Using PBEsol in Quantum ESPRESSO 7.5, we calculate the formation energy of 12 crystals of space group Fmm2 that contain nickel one at a time until we find one at -0.3353 eV/atom, within 0.0100 eV/atom. Below is the mean atomic mass of each candidate, which is available before any of the new calculations.

```
candidate      mean atomic mass (u)
Ni3IrRu4                         97
Fe3CoNi                          57
Al3InNi2                         52
Al3NiCu2                         44
MnCoNi2B2                        42
MnFe4Ni8PdPt2                    78
CoNi12PdPt2                      79
FeCo2NiB2                        42
Li2NiSiO4                        21
Fe3NiB2                          41
FeCoNi2B2                        42
CoNi2PtB2                        66
```

A useful guide comes from earlier results for crystals of space group Fmm2 that contain nickel: where the mean atomic mass is higher, the formation energy is mostly higher as well.

The search begins with Fe3CoNi, with a formation energy of 0.0086 eV/atom.

The result is above the target, which points to a crystal with a lower mean atomic mass. Next is Al3NiCu2 (44 u), giving -0.1602 eV/atom.

Too high. We therefore moved to a lower mean atomic mass and took Fe3NiB2, with 41 u. It yields -0.3362 eV/atom.

The result lies close enough to -0.3353 eV/atom, which makes this crystal the one we wanted. The search ended after three runs.